The aim is a mean nearest-neighbour distance of 2.4494 Å for Mo2TeS3 (P3m1), with a tolerance of 0.0010 Å. The required biaxial strain in the (0001) plane is located by a series of r2SCAN+D3(BJ) calculations in VASP. The settings considered here are restricted to -4.5, -3, -1.5 and 0 %.

The search is begun at 0 %, where 2.4603 Å is found.
It is known that stretching a crystal usually moves its atoms apart. With the current value too high, the calculation was therefore repeated at -3 %, which yielded 2.4403 Å.
A straight line through the last two runs reaches the target at about -1.6 %. The nearest available setting, -1.5 %, gives 2.4500 Å.
The target is thus reached within the tolerance, and the search was completed after three runs.